Which of 13 crystals that contain sulfur has a formation energy of -0.41 eV/atom, within 0.03 eV/atom? We calculate the formation energy for one candidate at a time with PET-OMAD-S in UPET. Each candidate's mean atomic mass is already available. The table lists it.

| candidate | structure | mean atomic mass (u) |
|---|---|---|
| Mg2ZnCdSeS3 | Cm | 50.2 |
| ScBiS2 | C2/c | 79.5 |
| Hg6TeSe2S3 | Cm | 132.1 |
| MgZn3Se2S2 | C2 | 55.3 |
| Na3SbS3 | R3c | 41.0 |
| Hg5Te2Se2S | R3m | 144.8 |
| ZnBeS2 | P3m1 | 34.6 |
| TlS | I4/mcm | 118.2 |
| MgZn5Te3S3 | P31m | 69.2 |
| Nb4SeS3 | P-6m2 | 68.3 |
| Zn4Te2SeS | R3m | 78.5 |
| Sn4TeSeS2 | Pm | 93.2 |
| Pt5S4 | P2_1/c | 122.6 |

Earlier results for crystals that contain sulfur show that those with a higher mean atomic mass mostly have a higher formation energy. This guides the choice of the next candidate. The search begins with MgZn3Se2S2, which gives -0.88 eV/atom. The value is too low. Sn4TeSeS2, with a higher mean atomic mass of 93.2 u, comes next and gives -0.40 eV/atom. The result matches the target of -0.41 eV/atom, so this is the crystal sought. The search ends after two runs.